The aim is to find which of 10 films that contain magnesium has an ionisation energy of 10.2 eV, within 0.2 eV. The ionisation energy is calculated for one candidate at a time with PBE0@PBE in GPAW 26.7.0. Before these calculations, the structures were relaxed with a different method, PBE. For each candidate, the band gap was already available from earlier calculations:

| candidate | crystal structure | film | band gap (eV) |
|---|---|---|---|
| MgZnO2(11-20) | R-3m | 4.6 Å | 2.60 |
| MgO(110) | rock salt | 6.0 Å | 4.28 |
| MgHgTeSe(11-20) | R3m | 13.5 Å | 2.26 |
| MgF2(001) | Pa-3 | 5.0 Å | 8.66 |
| SrMgF4(010) | Cmc2_1 | 14.7 Å | 9.20 |
| MgSiO3(0001) | R-3 | 9.2 Å | 6.23 |
| Mg2PBr(11-20) | R3m | 12.7 Å | 2.39 |
| CsMgICl2(11-20) | – | 7 Å, I at the surface | 5.15 |
| Mg2SO(110) | P4/mmm | 19.4 Å | 5.10 |
| MgZnF4(100) | Cmmm | 13.4 Å | 7.41 |

Earlier results for films that contain magnesium show that those with a larger band gap mostly have a higher ionisation energy. This was used to guide the choice of the next candidate.

The first calculation, for Mg2SO(110), gives 7.0 eV. The value lies below the target. The next candidate, SrMgF4(010), has a larger band gap of 9.20 eV and gives 10.2 eV. The search stopped here, since this crystal gives the required value within the tolerance.